# Setting the pressure to get the target lattice parameter a for CaGa5 (F-43m)

I wanted to find the pressure at which CaGa5 (F-43m) has a lattice parameter a of 7.7364 Å (tolerance 0.0050 Å), so I ran UPET 0.3.1 with PET-MAD-S 1.6 at several settings. Of all the settings, only 0, 0.5, 1 and 2 GPa are open to me for runs.

I started at 0 GPa and got 7.7911 Å.

The last result was too high, and since pressure usually shortens the lattice parameters, 1 GPa was the sensible next setting. That run gave 7.7382 Å. This meets the target of 7.7364 Å within the tolerance, and I ended the search after two runs.